## The pressure needed for a set maximum zone-centre phonon frequency without LO shift of Ga2CdS4 (I-4)

Search over pressure for Ga2CdS4 (I-4), target maximum zone-centre phonon frequency without LO shift 402.43 cm⁻¹ within 2.00 cm⁻¹, using PBEsol in VASP. Choice of setting is restricted to 0, 1.5, 3 and 6 GPa.

Run 1, at 0 GPa, gives 359.40 cm⁻¹. Too low at the first run, which used the outermost setting. The next run therefore uses 3 GPa and gives 382.59 cm⁻¹.

The last two points, joined by a straight line, give about 5.6 GPa. Closest available is 6 GPa, giving 402.13 cm⁻¹. This is within tolerance, and the search ends after three runs.